Finding the biaxial strain in the (0001) plane that gives LuY2ScO6 (P3m1) a chosen volume per atom

Which biaxial strain in the (0001) plane gives LuY2ScO6 (P3m1) a volume per atom of 12.87 Å³ within 0.01 Å³? Runs with SevenNet-0 in SevenNet answer this. Calculations can be run at -0.75, 0, +0.75 and +1.5 % and at no other settings.

Run 1 at 0 %: 12.94 Å³.

The value so far is too high. Since stretching a crystal usually gives it more volume, the next setting is −0.75 %, which gives 12.87 Å³.

The search is complete after two runs, as this result lies within tolerance.